LiH2N (I-4): choice of pressure for a target mean nearest-neighbour distance

At what pressure does the mean nearest-neighbour distance of LiH2N (I-4) reach 1.2778 Å, within 0.0009 Å? Calculations with PBEsol in VASP answer this. The settings that can be computed are 0, 2, 4 and 6 GPa.

Starting at 2 GPa gives a value of 1.2843 Å. So far the result is too high. Since pressure usually brings the atoms closer together, the search moves to 4 GPa. The value there is 1.2782 Å. This is within the tolerance of the target. The search ends.